Locating the strain along [001] under uniaxial stress at which ZrTi2TaVN5 (Imm2) attains a prescribed volume per atom

We ask what strain along [001] under uniaxial stress brings the volume per atom of ZrTi2TaVN5 (Imm2) to 10.13 Å³, allowing a deviation of 0.01 Å³. The answer is sought through calculations with PBE in Quantum ESPRESSO. Only the settings -4.5, -3, -1.5 and 0 % are open to calculation, which means that the value in question has to be located within this fixed set.

Starting at 0 %, one obtains 10.27 Å³. It is known that stretching a crystal usually gives it more volume. With the current value too high, this fixes the side on which the search must continue, and the run with -3 % returned 10.13 Å³. That is close enough to 10.13 Å³, so no further run is needed.